The question is which of 14 crystals of space group R3m has a density of 6.910 g/cm³, within 0.200 g/cm³. I calculated the density one candidate at a time with MACE-MPA-0+D3(BJ) in MACE 0.3.16.

Here are the candidates with their known mean atomic mass:

| candidate | mean atomic mass (u) |
|---|---|
| YSc3AlN5 | 32.1 |
| Al4SbAsP2 | 45.8 |
| ZnCdSeS | 72.2 |
| Y3Sc4N7 | 38.9 |
| RbNaCl2O8 | 25.6 |
| Bi4Te3Se3 | 145.6 |
| MoSe2 | 84.6 |
| MgSiN2 | 20.1 |
| GaInAs2 | 83.6 |
| Al2In2AsP3 | 56.4 |
| Ga2In2TeS3 | 74.1 |
| KScTeS | 60.9 |
| GaBAs2 | 57.6 |
| ZrGe2SnO6 | 45.1 |

Among crystals of space group R3m, a higher mean atomic mass has mostly gone with a higher density in earlier results. I relied on that when picking candidates.

I began with Al4SbAsP2. Its density comes out at 3.376 g/cm³. The value is too low, so Bi4Te3Se3 is tried next for its higher mean atomic mass of 145.6 u. It gives 7.745 g/cm³. Since the value is too high, the next choice is MoSe2, whose mean atomic mass is lower at 84.6 u. The result is 6.961 g/cm³. This crystal is the one I was searching for.